For PtSn (NiAs type), the density is to be brought to 12.861 g/cm³, within 0.030 g/cm³, by choice of biaxial strain in the (0001) plane. Each run is a calculation with PBE in CP2K 2026.2. Runs can be carried out at -3.6, -2.4, -1.2 and 0 % and at no other setting.

The search begins at 0 %, where the value is 12.266 g/cm³. With the value too low, the next setting is chosen on the side indicated by physics: stretching a crystal usually lowers its density. This gives -1.2 %, with the result 12.474 g/cm³.

Fitting a straight line to the last two runs gives roughly -3.4 %. The closest setting is -3.6 %, where the value is 12.840 g/cm³. The result lies within the tolerance, and the search stops here, after three runs.